The question for PdTe2 (CdI2 type) is at which biaxial strain in the (0001) plane its volume per atom reaches 23.712 Å³, within 0.020 Å³. I am answering it with PBEsol calculations in the unnamed code. For this question I am limited to the settings -0.8, 0, +0.8 and +1.6 %, and I cannot place runs between them.

My first calculation was at +1.6 %. The result is 24.200 Å³. The value so far was too high. Since stretching a crystal usually gives it more volume, I moved to +0.8 %, on the side this points to, and obtained 24.038 Å³. A straight line through the last two runs reaches the target at about -0.81 %. The nearest available setting is -0.8 %, which gives 23.710 Å³. With that, the target of 23.712 Å³ is met within the tolerance, after three runs in total.